We search 9 crystals that contain nickel for an elastic constant C44 of 126.43 GPa, allowing 3.00 GPa. The candidates are calculated one after another with PET-OMat-S, using UPET. For each candidate the volume per atom is already known from earlier calculations:

| candidate | volume per atom (Å³) |
|---|---|
| Ti3NiSi8 (Pm-3m) | 16.440 |
| MnNiTe2 (R-3m) | 20.831 |
| TaAl2Ni (I-4m2) | 14.738 |
| Zr12MnNiTe4 (P-62m) | 21.392 |
| Co2Ni2RuSi10 (R3m) | 13.446 |
| CrNi4 (I4/m) | 10.792 |
| Ta3Co2NiSi3 (P3m1) | 15.184 |
| Fe3CoNiPt (P4mm) | 12.302 |
| LuNiSb (half-Heusler) | 20.401 |

Among crystals that contain nickel, a larger volume per atom mostly goes with a lower elastic constant C44, according to earlier results. We use this to choose the next candidate. The search starts with Ta3Co2NiSi3, which gives 52.86 GPa. Since the value is too low, we choose CrNi4, whose volume per atom is smaller, at 10.792 Å³. Its result is 148.91 GPa. From a straight line through the two latest results, we expect the target near a volume per atom of 11.820 Å³. The nearest remaining candidate is Fe3CoNiPt, with 12.302 Å³, which gives 104.24 GPa. The search therefore ends without a match. Taken together, the results so far and the rule that guided the search place the volume per atom of the wanted crystal between 10.792 Å³ and 12.302 Å³, yet none of the untried candidates falls in that range. The nearest value came from Fe3CoNiPt, at 104.24 GPa. This conclusion rests on three runs.